**Finding the strain along the line at right angles to a shortest lattice vector under uniaxial stress that gives TiSeS (single layer) a chosen maximum zone-centre phonon frequency without LO shift**

Goal: a maximum zone-centre phonon frequency without LO shift of 343 cm⁻¹ for TiSeS (single layer), within 1 cm⁻¹, by choosing the strain along the line at right angles to a shortest lattice vector under uniaxial stress. Method: SevenNet-l3i5, run in SevenNet 0.13.0. Only the settings 0, +1, +2 and +4 % are open to us.

The starting point is 0 %. There the value is 355 cm⁻¹. The search starts at the edge of the range of settings. That first value is already too high. So every remaining candidate lies on one side. Next comes +2 %. The result is 349 cm⁻¹. A straight line through the last two runs reaches the target at about +4.0 %. The nearest available setting is +4 %. It gives 343 cm⁻¹. The target was 343 cm⁻¹. This result lies within the tolerance, so we stop after three runs.